# A crystal with a chosen formation energy among crystals that contain indium

The question was which of 16 crystals that contain indium comes to a formation energy of -1.437 eV/atom, within 0.090 eV/atom. I calculated the formation energy one candidate at a time with TM in VASP.

From earlier calculations, the volume per atom of each candidate is already known, as the table below shows.

```
candidate	structure	volume per atom (Å³)
ScIn2N3	Immm	12.297
In3SbP2	I-4m2	28.194
LiInS2	I-42d	22.265
YSc2InN4	Cmmm	12.579
NbInO4	P2/c	12.165
LiInS2	R-3m	18.257
InAuS2	I-42d	23.885
InSiCN	P3m1	12.521
InAgS2	I-42d	24.269
In3P2N	I-4m2	21.697
LiInO2	R-3m	10.858
TaInO4	P2/c	12.212
LiInSe2	R-3m	20.962
V2In	I4/mmm	15.744
MgZrInIr	F-43m	17.715
In3NiCu	P3m1	17.853
```

Earlier results for crystals that contain indium show that those with a larger volume per atom mostly have a higher formation energy, and I used this to guide the choice.

For LiInS2 (I-42d), the first one I calculated, the result was -1.008 eV/atom.

That is too high, so next I took a crystal with a smaller volume per atom: LiInS2 (R-3m), whose volume per atom is 18.257 Å³. It gave -1.028 eV/atom.

Being too high, the result pointed to a crystal with a smaller volume per atom. That was V2In, at 15.744 Å³, with a result of -0.019 eV/atom.

The rule of thumb failed for V2In, whose result lay further from the target, so the volume per atom alone does not settle it. The search continued from that point. To bring the value down, the next candidate needed a smaller volume per atom, so I took LiInO2 (10.858 Å³), which gave -1.856 eV/atom.

A linear estimate from the last two results gives a volume per atom of roughly 11.972 Å³, so I took NbInO4, the nearest of those left at 12.165 Å³, and got -2.367 eV/atom.

Contrary to the rule of thumb, NbInO4 took the value further from the target, which shows that the volume per atom does not decide everything. The search went on nonetheless. Since the result was below the target, I moved to YSc2InN4, with a larger volume per atom of 12.579 Å³, and got -1.382 eV/atom.

This is therefore the crystal the search was meant to find, reached after six runs.